The question is which of 15 crystals that contain chlorine has a refractive index of 1.51, within 0.02. We calculate the refractive index one candidate at a time with PBEsol in the unnamed code. Earlier calculations give the following minimum direct gap for each candidate.

```
candidate,minimum direct gap (eV)
BaCl2 (Pnma),4.880
PbCl2 (Pnma),3.896
Ba2IClF2 (P4mm),4.333
KClO3 (P2_1/m),5.394
SrCl2 (fluorite),5.341
LiCl (rock salt),6.350
K2BrClO6 (R3m),4.318
CsCl (CsCl type),5.227
Ba4ClF7 (Pm),6.027
TlCl (rock salt),2.091
Ba2ClF3 (R3m),5.974
AcCl3 (P6_3/m),4.973
Rb4Br3Cl (Im-3m),4.196
Cs2PtCl6 (Fm-3m),1.951
Cs2LiYCl6 (Fm-3m),4.841
```

Earlier results for crystals that contain chlorine show that a larger minimum direct gap mostly goes with a lower refractive index. We use that to guide the choice. For the first candidate, Rb4Br3Cl, the refractive index is 1.71. That is too high, so we move to a crystal with a larger minimum direct gap: KClO3, at 5.394 eV. It gives 1.52. So this is the one, and the search ends here.